Here the search is over 10 films with (0001) faces for a work function of 4.981 eV, allowing 0.050 eV. The calculations are done one at a time with LDA in SIESTA.

Here is the mean nearest-neighbour distance for each candidate, taken from earlier calculations:

| candidate | crystal structure | film | mean nearest-neighbour distance (Å) |
|---|---|---|---|
| Rh2O3(0001) | R-3c | 4.7 Å | 1.93 |
| In3Ag3Au2(0001) | – | 10 Å, In at the surface | 2.88 |
| Mg(0001) | hcp | 7.7 Å | 3.13 |
| Al2Tl3(0001) | – | 14 Å, Al at the surface | 3.08 |
| Ti3Sn(0001) | – | 7 Å, Sn at the surface | 2.81 |
| Ni3Sn(0001) | P6_3/mmc | 6.3 Å | 2.50 |
| Ag3Au2(0001) | R-3m | 11.8 Å | 2.85 |
| Co2Cu5(0001) | – | 14 Å, Co at the surface | 2.46 |
| Mg3Ni2O5(0001) | – | 11 Å, Ni at the surface | 2.02 |
| Sb(0001) | R-3m | 14.7 Å | 2.92 |

Earlier results for films with (0001) faces suggest that a larger mean nearest-neighbour distance usually goes with a smaller work function, and we use that to guide the choice.

1. For the first calculation I took Al2Tl3(0001). The result is 4.102 eV.
2. That falls short, so the next candidate is Co2Cu5(0001), with a smaller mean nearest-neighbour distance of 2.46 Å. Its result is 5.278 eV.
3. Fitting a straight line to the last two results suggests a mean nearest-neighbour distance of about 2.62 Å. Among the remaining candidates, Ni3Sn(0001) (2.50 Å) is nearest, and it gives 4.818 eV.

To sum up the three runs: the results and the search rule point to a mean nearest-neighbour distance somewhere between 2.46 Å and 2.50 Å for the crystal we want. Looking through the candidates not yet tried, none has a mean nearest-neighbour distance in that interval. The best result so far remains 4.818 eV, for Ni3Sn(0001).